**Crystals that contain scandium: locating a crystal with a prescribed band gap**

Among 15 crystals that contain scandium, the aim was to find one with a band gap of 2.27 eV within 0.20 eV. The band gap was calculated for one candidate at a time with PBE in GPAW 26.7.0. These calculations were performed on structures previously relaxed with PBEsol. The following table gives the mean atomic mass of each candidate, which was available beforehand.

```
candidate            mean atomic mass (u)
ScTiGa2 (Pmm2)                         58
KLi6Sc (R-3m)                          16
YScTa2O8 (P2)                          52
MgScAg2 (Heusler)                      71
LaYScAlO6 (I-4)                        40
ScInO3 (P6_3/mmc)                      42
Sc2TaNbAg4 (Pmm2)                      99
ScGaIn2Sb4 (P3m1)                     104
Sc3InB (Pm-3m)                         52
ScAlGa2O6 (Cm)                         31
Sc2SnPbO6 (R3)                         51
YScO3 (Pnma)                           36
Sc3Al2N5 (Immm)                        26
Sc2In (P6_3/mmc)                       68
Rb2ScAgCl6 (P4/mmm)                    54
```

Earlier results for crystals that contain scandium had shown a tendency for those with a higher mean atomic mass to have a smaller band gap, and the search made use of this. A first calculation for ScAlGa2O6 yielded a band gap of 3.14 eV. As the last result was too high, the search moved to a higher mean atomic mass and took ScInO3 (42 u), giving 2.44 eV. This value agreed with the target of 2.27 eV within the tolerance, and the crystal was taken as the one sought.